Finding the share of Li replaced by Na that gives Li4VInO6 (Cm) a desired volume per atom

This section seeks the share of Li replaced by Na at which Li4VInO6 (Cm) attains a volume per atom of 11.6 Å³, to within 0.2 Å³, using PET-OMAD-S+D3(BJ) as implemented in UPET. Calculations are available only at 0, 25, 50, 75 and 100 %, so the answer can be given only in terms of these settings.

The first setting tried is 50 %, which gives 13.8 Å³.

The value lies above the target, but one run alone cannot show which way to go, and a second run at 0 % therefore follows. It gives 11.1 Å³.

Because the results at 0 % and 50 % lie on either side of the target, 25 %, a setting between the two, is chosen next, and it gives 11.7 Å³.

With this value inside the tolerance, the search is complete, having taken three runs in total.